This search looks for a crystal with an elastic constant C33 of 99 GPa, within 4 GPa, among 10 crystals that contain thallium. The elastic constant C33 is calculated with MACE-MPA-0 in MACE 0.3.16, one candidate at a time. Earlier calculations give the mean nearest-neighbour distance for every candidate. They are listed below.

```
candidate,structure,mean nearest-neighbour distance (Å)
Li2TlCuO2,I4mm,2.05
ErTlTeSe,R3m,3.06
InTlP2,R3m,2.59
InTlTe2,I4/mcm,3.06
LaTlSe2,R-3m,3.13
LuTlSeS,R3m,2.87
Mn2GaTlNi4,R-3m,2.48
Ti12TlSnPb2,P-6m2,2.91
TlAgSe2,P3m1,2.65
Al2Tl2CoAu,R-3m,2.59
```

Earlier results cover crystals that contain thallium. They show that a larger mean nearest-neighbour distance mostly comes with a lower elastic constant C33. The workflow uses this to pick candidates. Candidate one is ErTlTeSe. It yields 57 GPa. The value falls short of the target. A crystal with a smaller mean nearest-neighbour distance is chosen next: LuTlSeS, at 2.87 Å. It gives 78 GPa. From the two latest results, a linear estimate puts the target at a mean nearest-neighbour distance of 2.68 Å. The next candidate is TlAgSe2, whose mean nearest-neighbour distance is 2.65 Å. The calculation gives 65 GPa. The result for TlAgSe2 moved away from the target, against the rule of thumb. So the mean nearest-neighbour distance is not all that counts. The search continues. Since the value is too low, the next crystal needs a smaller mean nearest-neighbour distance. Mn2GaTlNi4 has a mean nearest-neighbour distance of 2.48 Å. Its calculated value is 160 GPa. The target is lower than this result. The next choice is InTlP2, whose mean nearest-neighbour distance is larger, at 2.59 Å. It gives 101 GPa. This is the crystal the search was looking for. It was found after five runs.